At which biaxial strain in the (0001) plane does the minimum direct gap of Li16Nb2N8O (R-3) reach 3.511 eV, within 0.005 eV? I answered this with PBE calculations in VASP 6.6.1. The only settings available for runs are -1.6, -0.8, 0, +0.8 and +1.6 %.

I started at −1.6 %, which gives 3.587 eV. Since the starting setting was already an extreme one and the result was too high, I could only move in one direction. The next run, with −0.8 %, gives 3.565 eV. By a straight line through the two latest results the target lies at about +1.16 %. At +0.8 %, the closest available, I get 3.510 eV. That is close enough to 3.511 eV, so I ended the search here.